### Adjusting pressure to reach a specified density in Zr5TaC4 (P3m1)

Which pressure gives Zr5TaC4 (P3m1) a density of 7.365 g/cm³, to within 0.010 g/cm³? This is determined by calculations with PW91 in SIESTA 5.4.2. Only the settings 0, 1.5, 3 and 4.5 GPa are available for runs.

The first run, at 3 GPa, gives 7.527 g/cm³. Value too high. The correction follows from the fact that pressure raises the density, so 1.5 GPa is run next and gives 7.448 g/cm³. From the last two runs, a linear estimate gives roughly −0.1 GPa. The closest setting that can be used is 0 GPa. It yields 7.367 g/cm³. This is within the tolerance, and the search ends after three runs.